# Adjusting the thickness of a hydrogen-capped film with (110) faces until SiC (zinc blende) has the required band gap

The question is which thickness of a hydrogen-capped film with (110) faces gives SiC (zinc blende) a band gap of 1.927 eV, to within 0.040 eV. I answered it with PBEsol+D3 calculations in SIESTA. The crystal structures used here were relaxed with PBE first. Runs are only available at 6.2, 9.3, 12.4 and 15.5 Å.

The first run, at 6.2 Å, gives 2.382 eV.
The value from the first run, at the edge of the available settings, is too high. That leaves one direction only, and 12.4 Å gives 1.693 eV.
The target is bracketed by 6.2 Å and 12.4 Å. At 9.3 Å, between them, the result is 1.922 eV.
That is within the tolerance, so the search stops here.